A series of PBE calculations with GPAW was used to identify the pressure at which the lattice parameter c of Si3C (P-4m2) comes to 4.972 Å, within 0.004 Å. Calculations are available only at the following settings: 0, 3, 6 and 9 GPa.

The search started at 0 GPa with a result of 5.033 Å.

It is known that pressure usually shortens the lattice parameters. As the value so far was too high, the search moved to 3 GPa, where the result was 5.000 Å.

The straight line through the last two points meets the target at roughly 5.5 GPa. We therefore ran 6 GPa, the nearest available setting, and obtained 4.971 Å.

The tolerance is thus satisfied, and the search terminates after three runs.